### Search among crystals of two elements for a given mean nearest-neighbour distance

The question here is which of 11 crystals of two elements has a mean nearest-neighbour distance of 2.50 Å, within 0.04 Å. I calculated the mean nearest-neighbour distance for one candidate at a time with r2SCAN in the unnamed code. For all candidates the mean atomic mass is known beforehand, as shown here.

<table>
<tr><th>candidate</th><th>mean atomic mass (u)</th></tr>
<tr><td>Si7Sn5 (P3m1)</td><td>65.8</td></tr>
<tr><td>LiAg (CsCl type)</td><td>57.4</td></tr>
<tr><td>AsTe2 (CdI2 type)</td><td>110.0</td></tr>
<tr><td>SnAs (rock salt)</td><td>96.8</td></tr>
<tr><td>Nb2O5 (Cm)</td><td>38.0</td></tr>
<tr><td>CuPt3 (I4/mmm)</td><td>162.2</td></tr>
<tr><td>ZrW2 (cubic Laves)</td><td>153.0</td></tr>
<tr><td>Ag3Sn4 (Amm2)</td><td>114.1</td></tr>
<tr><td>Si2Sn (I4_1/amd)</td><td>58.3</td></tr>
<tr><td>LuGa3 (Cu3Au type)</td><td>96.0</td></tr>
<tr><td>Si3N4 (P31c)</td><td>20.0</td></tr>
</table>

For crystals of two elements, earlier results indicate that the mean nearest-neighbour distance is mostly larger where the mean atomic mass is higher. I chose the candidates accordingly.

A first calculation for AsTe2 gave 2.94 Å. As the result was above the target, the next candidate needed a lower mean atomic mass. Si7Sn5, with 65.8 u, gave 2.52 Å. Its value matches the target of 2.50 Å within the tolerance, so this is the crystal I was looking for.